We sought, among 11 sheets that contain tellurium, a crystal with a minimum direct gap of 0.49 eV to within 0.02 eV. Candidates were calculated one after another with PBE+D3(BJ) using GPAW.

Earlier calculations provide the mean nearest-neighbour distance for all candidates, as summarised below.

\begin{tabular}{lrr}
\hline
candidate & form & mean nearest-neighbour distance (Å) \\
\hline
VReTeS3 & single layer & 2.41 \\
Pt2TeSeS2 & single layer & 2.49 \\
CuTe2Cl & 2 layers & 2.43 \\
Ga4Te2SeS & 3 layers & 2.48 \\
PtTeSe & turned 180°, Te over Se & 2.59 \\
GaTeCl & single layer & 2.36 \\
Sb2Te2Se & parallel, Se over a deeper Te & 2.95 \\
SbAsTeSe2 & 2 layers & 2.77 \\
Bi2Te2S & turned 180°, Te over S & 3.01 \\
WTeS & turned 180°, S over a hollow & 2.52 \\
ZrPtTe2Se2 & single layer & 2.62 \\
\hline
\end{tabular}

Among sheets that contain tellurium, a larger mean nearest-neighbour distance has mostly been found together with a smaller minimum direct gap in earlier results, and the selection of candidates was guided accordingly.

For PtTeSe, the first candidate, the calculation yields 0.64 eV. The value lies above the target. The next candidate, ZrPtTe2Se2, has a larger mean nearest-neighbour distance of 2.62 Å and gives 0.56 eV. With the value above the target, the search moved to SbAsTeSe2, a crystal with a larger mean nearest-neighbour distance (2.77 Å), which gives 0.48 eV. With the tolerance met, this crystal is identified as the one sought.